At what biaxial strain in the (001) plane does the Fermi velocity of ScRu (CsCl type) reach 5.26 ×10⁵ m/s, to within 0.01 ×10⁵ m/s? We answer this with calculations using PBEsol in VASP. We are restricted to the settings -1, -0.5, 0, +0.5 and +1 %, since runs are possible at these and at no others.

At 0 % the calculation gives 5.30 ×10⁵ m/s.

The value is above the target. One run alone does not show the direction to move in, so we try +0.5 % next and obtain 5.26 ×10⁵ m/s.

That result is close enough to the target of 5.26 ×10⁵ m/s, and the search ends after two runs.